Sought is the strain along [0001] under uniaxial stress that brings the minimum direct gap of AlGaInN3 (P3m1) to 0.75 eV, to within 0.02 eV, as calculated with PBE in ABINIT 10.8.3. The crystal structures were relaxed beforehand with another method, PBEsol. At settings other than -2.4, -1.2, 0, +1.2 and +2.4 %, no runs are possible.

Starting at -1.2 %, the result is 0.91 eV. The result lies above the target. To find the direction, a second run is made at -2.4 %: 0.98 eV. Next comes +1.2 %, the available setting nearest to +1.5 %, where a straight line through the last two runs reaches the target. It gives 0.75 eV. With 0.75 eV at +1.2 %, the target of 0.75 eV is met after three runs.

Listed below, in order of execution, are the runs described so far.

| strain (%) | minimum direct gap (eV) |
|---|---|
| -1.2 | 0.91 |
| -2.4 | 0.98 |
| 1.2 | 0.75 |